We are looking for a crystal with a density of 3.8 g/cm³, give or take 0.1 g/cm³, among 11 crystals that contain caesium. Each candidate is calculated in turn with PBEsol, using Quantum ESPRESSO. Each candidate's mean atomic mass is already on hand and is given in the table below.

| candidate | structure | mean atomic mass (u) |
|---|---|---|
| Cs2NaLaCl6 | Fm-3m | 64.04 |
| CsCaBr3 | P6_3/mmc | 82.54 |
| CsZrAuN2 | P-4m2 | 89.82 |
| Cs2KScI6 | Fm-3m | 111.13 |
| CsRbB2C14 | Imm2 | 22.68 |
| CsRbBa2Cl6 | P4/mmm | 70.57 |
| CsRb2I3 | P-3m1 | 114.09 |
| Cs2Te3 | Cmc2_1 | 129.72 |
| Cs2AlInBrCl5 | I4mm | 66.48 |
| Cs2PdF6 | Fm-3m | 54.03 |
| CsRbAg4I6 | Amm2 | 117.60 |

For crystals that contain caesium, earlier data show a higher density mostly accompanying a higher mean atomic mass. That trend informs which candidate comes next.

We begin with CsRb2I3. Its density is calculated as 4.4 g/cm³. Since that is too high, CsZrAuN2 is run next for its lower mean atomic mass (89.82 u). It gives 7.0 g/cm³. With CsZrAuN2 the value moved away from the target rather than towards it, which shows that mean atomic mass is not the whole story. The search continues. As the result is above the target, the next candidate should have a lower mean atomic mass. CsRbB2C14, at 22.68 u, comes out at 2.7 g/cm³. Too low. Moving to a higher mean atomic mass, we try Cs2NaLaCl6 (64.04 u), which gives 3.3 g/cm³. Below target, hence a candidate with a higher mean atomic mass: CsCaBr3, with 82.54 u, giving 3.8 g/cm³. This crystal is the one sought, and the search ends.